Matching a target band gap within crystals that contain aluminium

One at a time, candidates from 8 crystals that contain aluminium are calculated with HSE06 in PySCF 2.15.1, until one shows a band gap of 4.73 eV within 0.04 eV. Structural relaxation was done beforehand with PBE, a different method from that of the calculations themselves. For each candidate, the mean atomic mass is already known:

```
candidate,mean atomic mass (u)
ScAlN2 (P4/mmm),24.99
Al2In2As3P (Pmm2),67.42
ScAl2InN4 (P3m1),33.72
AlCl3 (ReO3 type),33.33
Al2CS (P3m1),24.51
Al4As3P (P-43m),45.46
AlN (P6_3/mmc),20.49
AlCuTe2 (I-42d),86.43
```

For crystals that contain aluminium, earlier results suggest that the band gap is mostly smaller where the mean atomic mass is higher. The choice of candidates follows this trend.

The calculation for AlCuTe2, the first candidate, gives 1.79 eV. Too low, so AlN is tried next, with a lower mean atomic mass of 20.49 u. Its result is 4.75 eV. This is the crystal the search was looking for, found after two runs.